This brief looks among 10 crystals of space group P4/mmm for one with a longitudinal speed of sound of 4.9 km/s, with a tolerance of 0.1 km/s. Runs use PET-OMat-S in UPET, one candidate at a time.

For each candidate, the mean nearest-neighbour distance is already known from earlier calculations:

```
candidate  mean nearest-neighbour distance (Å)
SrZnO2                                    2.20
InPtSn                                    2.80
Fe2Pd5Pt                                  2.74
NbZn2Ni9                                  2.53
TaAlCu2                                   2.59
Mn4FeCo3                                  2.45
AlFeNi2                                   2.50
AlCu2W                                    2.57
HfAlC2                                    2.21
CoPdRu2                                   2.59
```

Within crystals of space group P4/mmm, earlier results link a larger mean nearest-neighbour distance to a lower longitudinal speed of sound in most cases. I let this steer the search. Starting with NbZn2Ni9, I obtain 5.7 km/s. Above the target, so the next candidate should have a larger mean nearest-neighbour distance. Fe2Pd5Pt, at 2.74 Å, gives 4.5 km/s. The result is below the target. Next is TaAlCu2, whose mean nearest-neighbour distance is smaller at 2.59 Å. It gives 4.9 km/s. This is the crystal I was looking for, so the search ends here.